We look for the biaxial strain in the (001) plane at which AlGaS3 (Cc) has a strain normal to the plane of 0.5 %. A result within 0.1 % of this counts as a match. All runs use PET-OMat-S in UPET. We cannot choose any setting we like here. The only ones we can run are -1.5, -0.75, +0.75 and +1.5 %.

We begin at -0.75 %. This first run gives 0.2 %. The value so far is too low. We know that a crystal that is stretched in a plane usually gets thinner across it, so the next setting should lie on the side this points to. We try -1.5 %, which gives 0.5 %. The result at -1.5 % is 0.5 %, and this is close enough to 0.5 %. In total we needed two runs.